The question: which of 12 crystals that contain hydrogen has a volume per atom of 22.65 Å³, within 0.30 Å³? The volume per atom is calculated with PBEsol in VASP, for one candidate at a time.

The table below gives the known mean atomic mass of each candidate.

```
candidate,structure,mean atomic mass (u)
GeSnH6,P4/mmm,24.7
TlHO4,F-43m,44.9
HfH3,R-3c,45.4
NaAg2H3,Cmmm,40.3
BeH2,rutile,3.7
CsTl2H3,Cmmm,90.8
NaHgH3,P2/c,45.3
SnH2,P2_1,40.2
LiH3O2,Imm2,7.0
Ti2HC,R-3m,27.2
NaInH4,F-43m,23.6
NaH,Cmcm,12.0
```

Earlier results for crystals that contain hydrogen show a pattern. Those with a higher mean atomic mass mostly have a larger volume per atom. This guides our choice. We begin with NaH. It gives 14.12 Å³. Too low. The next candidate should have a higher mean atomic mass. We take HfH3 (45.4 u), which gives 8.28 Å³. So HfH3 moved us away from the target. The rule of thumb fails here, and the mean atomic mass is not the whole story. The search goes on. A higher mean atomic mass should bring the value up. So we try CsTl2H3, at 90.8 u. The result is 22.68 Å³. This is the crystal we were looking for.